Finding a crystal with a wanted work function among films that contain titanium

Which of 12 films that contain titanium has a work function of 3.320 eV, within 0.070 eV? We compute the work function one candidate at a time with PBE in Quantum ESPRESSO 7.5.

From earlier calculations, the candidates have the following mean nearest-neighbour distances:

| candidate | crystal structure | film | mean nearest-neighbour distance (Å) |
|---|---|---|---|
| Zr4TiC5(100) | C2/m | 14.2 Å | 2.212 |
| Ti2PdPtSi2(100) | Pmn2_1 | 3.8 Å | 2.506 |
| HfTi3N4(110) | P4/mmm | 8.7 Å | 2.060 |
| TiAl2CoNi2(11-20) | P3m1 | 6.2 Å | 2.453 |
| Ti2CN(10-10) | P-3m1 | 7.8 Å | 2.084 |
| ZrTiCrN3(010) | Imm2 | 8.8 Å | 2.089 |
| TiAl4Mo(100) | P2/m | 12.2 Å | 2.671 |
| Ti2PtRu2Si(001) | – | 7 Å, Pt at the surface | 2.469 |
| Hf2TiCN2(010) | Imm2 | 4.5 Å | 2.162 |
| TiMoSi4(110) | F222 | 8.2 Å | 2.490 |
| ZrTiN2(10-10) | R-3m | 5.4 Å | 1.997 |
| TiVWN3(010) | Amm2 | 7.1 Å | 2.048 |

The choice is guided by earlier results for films that contain titanium: where the mean nearest-neighbour distance is larger, the work function is mostly larger. We start with Hf2TiCN2(010), which gives 2.596 eV. Since the value is too low, we pick TiAl2CoNi2(11-20) with its larger mean nearest-neighbour distance (2.453 Å) and obtain 4.554 eV. By a straight line through the last two results, the target lies at a mean nearest-neighbour distance of about 2.270 Å. The closest remaining crystal, Zr4TiC5(100) (2.212 Å), gives 3.437 eV. The search ends without a match. The results so far and the search rule put the wanted mean nearest-neighbour distance between 2.162 Å and 2.212 Å, and no untried candidate falls in that range. The closest result was that of Zr4TiC5(100), at 3.437 eV.